For CsPbBr3 (cubic perovskite), the share of Pb replaced by Sn is sought at which the lattice parameter a amounts to 5.94 Å, with a tolerance of 0.01 Å. Calculations with r2SCAN in the unnamed plane-wave code serve to find it. The settings open to calculation are restricted to 0, 33.3, 66.7 and 100 %.

The starting point is 100 %, for which 5.83 Å is found. A value that is too low was obtained in the first run, which used the end point of the range of settings. The remaining settings all lie on one side of it, and 66.7 % is taken next. It gives 5.86 Å.

Although the value moved towards the target, it did not reach it. The setting is therefore taken further, to 0 %, which gives 5.94 Å. The tolerance is thereby met, and no further runs are needed.

A summary of every run described so far is provided below, with the runs listed in the order in which they were made.

| share replaced (%) | a (Å) |
|---|---|
| 100 | 5.83 |
| 66.7 | 5.86 |
| 0 | 5.94 |